Finding the biaxial strain in the (010) plane that gives ZnGeN2 (Pna2_1) a chosen band gap

For ZnGeN2 (Pna2_1), the band gap should reach 1.849 eV, within 0.020 eV. The biaxial strain in the (010) plane needed is found with PBE in Quantum ESPRESSO. The choice is limited to -2.4, -1.2, 0, +1.2 and +2.4 %, since runs are possible only there.

The search starts at 0 %, which gives 1.692 eV. The result lies below the target, and one run cannot tell which way to move. Trying -2.4 % gives 1.860 eV. That lies close enough to the target of 1.849 eV, and the search stops here.